# Search among crystals that contain gallium for a target formation energy

The aim is to find, among 11 crystals that contain gallium, one with a formation energy of -0.44 eV/atom, within 0.09 eV/atom. Candidates are calculated one after the other with SevenNet-l3i5 in SevenNet 0.13.0.

The table lists the volume per atom of every candidate, taken from earlier calculations.

\begin{tabular}{lr}
\hline
candidate & volume per atom (Å³) \\
\hline
Al5GaAs5P (P3m1) & 18.4 \\
ScAl3Ga4O12 (R3) & 9.8 \\
Ga2Ni3Sn2 (Cm) & 16.4 \\
AlGa2As2P (Imm2) & 22.6 \\
Al3GaPb2O8 (P1) & 15.0 \\
Ga5AsP4 (Imm2) & 21.3 \\
ScAlGa2O6 (R3) & 10.1 \\
Ga2O3 (Cmcm) & 9.7 \\
Ga2In2SbP3 (Cm) & 25.7 \\
GaAlN2 (P4/mmm) & 9.1 \\
Al2GaInS6 (R3) & 19.2 \\
\hline
\end{tabular}

Among crystals that contain gallium, a larger volume per atom has mostly gone with a higher formation energy in earlier results. The search uses this as a guide.

The search starts with ScAlGa2O6, which gives -2.51 eV/atom. The result falls short of the target. Next comes AlGa2As2P, whose volume per atom is larger at 22.6 Å³. Result: -0.44 eV/atom. The crystal meets the criterion, so no further candidate is needed. Total: two runs.